For Tl2Ni3S2 (R-3m), the biaxial strain in the (10-10) plane is varied until the strain normal to the plane reaches −2.66 %, within 0.30 %. Each value comes from PBEsol in VASP. Only the settings -3, -1.5, +1.5 and +3 % are available for runs.

At −3 %, the calculation gives 3.42 %.
So far the result is too high. It is known that a crystal that is stretched in a plane usually gets thinner across it, so −1.5 % is the next setting to try. It gives 1.62 %.
A straight line through the last two runs reaches the target at about +2.1 %. The nearest available setting is +1.5 %, which gives −1.44 %.
A straight line through the two latest runs hits the target near +2.7 %, so the next run is at +3 %. It gives −2.74 %.
The result lies within the tolerance, and the search ends after four runs.